We sought the biaxial strain in the (001) plane at which the in-plane stress of MnCo2Si (Heusler) reaches -3.7 GPa, within 0.7 GPa, using LDA calculations in the unnamed code. Within this study, runs can be made at -2.4, -1.2, +1.2 and +2.4 % and at no other setting.

Starting from -2.4 %, we obtain -6.7 GPa.

At this stage the result was too low. It is known that more stretching needs more tensile stress, so -1.2 % was chosen next, giving -4.1 GPa.

This lies within the tolerance, and the search for -3.7 GPa ended after two runs.